Screening crystals of space group F-43m for a target bulk modulus

Which of 15 crystals of space group F-43m has a bulk modulus of 170 GPa, within 8 GPa? To answer this, the bulk modulus of one candidate after another is calculated with PBE in VASP 6.6.1. The volume per atom of each candidate is already known from earlier calculations and is listed in the table below.

| candidate | volume per atom (Å³) |
|---|---|
| MgZnRh4O8 | 11.4 |
| Be5Pt | 8.9 |
| BaNaTiBiO6 | 13.8 |
| Li2PtSb | 16.0 |
| CsLiCrO4 | 19.9 |
| SiGeO4 | 19.2 |
| Be5Au | 9.5 |
| CsRbGeF6 | 20.2 |
| AlNiWMo | 14.4 |
| TaMnAlRh | 14.1 |
| GaCo4AuS8 | 16.3 |
| CsKGaAgF6 | 17.2 |
| RbKHfCl6 | 30.5 |
| CsRbPtCl6 | 31.3 |
| CsRbSiF6 | 19.4 |

Among crystals of space group F-43m, a larger volume per atom has mostly gone together with a lower bulk modulus in earlier results, and the search uses this as a guide.

1. We begin with CsRbSiF6, for which the calculation gives 17 GPa.
2. To raise the value toward the target, we move to a smaller volume per atom with Be5Pt, whose volume per atom is 8.9 Å³. Its result is 168 GPa.

This is the crystal the search was looking for, so no further candidates need to be checked.